# A search over crystals of space group I-4 for a given effective electron mass

Using r2SCAN in VASP 6.6.1, the effective electron mass of 13 crystals of space group I-4 is calculated one at a time until one comes to 0.37 mₑ, within 0.03 mₑ.

Here is the band gap of each candidate, as known from earlier calculations:

```
candidate    band gap (eV)
SiSnPb2As4            0.30
ScPS4                 1.89
Li2AlGaSe4            3.15
BaCaZrHfO6            4.42
MgCuAgSiSe4           1.14
In2HgSe4              1.04
Si9C                  0.97
SrMgZrSnO6            4.04
HfSiGeSnO8            3.42
MgAg2GeSe4            0.97
CdCuAgSiTe4           0.62
InAsS4                2.27
ZnAg2GeTe4            0.38
```

What helps here is that, for crystals of space group I-4, earlier results show a larger band gap mostly going with a larger effective electron mass. I picked candidates on that basis.

First came ZnAg2GeTe4. Its effective electron mass came out at 0.06 mₑ.

Too low, so the search moved to a larger band gap. The next candidate, MgCuAgSiSe4 with 1.14 eV, gave 0.16 mₑ.

A linear estimate from the last two results points to a band gap of about 2.74 eV. I took Li2AlGaSe4, the nearest of those left with 3.15 eV, and got 0.31 mₑ.

A straight line through the last two results puts the target at a band gap of about 3.95 eV. Of the candidates left, SrMgZrSnO6 comes nearest, at 4.04 eV, and it gave 0.39 mₑ.

That matches the target of 0.37 mₑ within the tolerance, so this is the crystal I was looking for. It took four runs to find it.